**Finding the pressure that gives LaV2AgO6 (P4/mmm) a chosen density**

The question is at which pressure the density of LaV2AgO6 (P4/mmm) reaches 6.40 g/cm³. A tolerance of 0.01 g/cm³ is allowed. Calculations with PET-OMat-S in UPET 0.3.1 answer it. The search is limited to the settings 0, 2, 4 and 8 GPa.

First run: at 2 GPa, the value is 6.34 g/cm³. The value so far is too low. We know that pressure raises the density. The next setting is therefore 4 GPa. It gives 6.41 g/cm³. The target of 6.40 g/cm³ is met within the tolerance. The search stops here.